Tuning the mean nearest-neighbour distance of MnZnO2 (Pmc2_1) through the biaxial strain in the (001) plane

The question addressed by these rigid-ion Morse calculations in LAMMPS is at which biaxial strain in the (001) plane the mean nearest-neighbour distance of MnZnO2 (Pmc2_1) equals 1.975 Å, within a tolerance of 0.001 Å. Runs can be performed at -3, -2, -1 and 0 %, and at no settings in between.

The first run, at 0 %, gives 1.987 Å. At this point the result is too high. It is known that stretching a crystal usually moves its atoms apart. This points the search toward -1 %, where the value is 1.983 Å. A straight line through the last two runs reaches the target at about -3.0 %. The nearest available setting is -3 %, which gives 1.975 Å. The value is close enough to the target, and the search ends after three runs.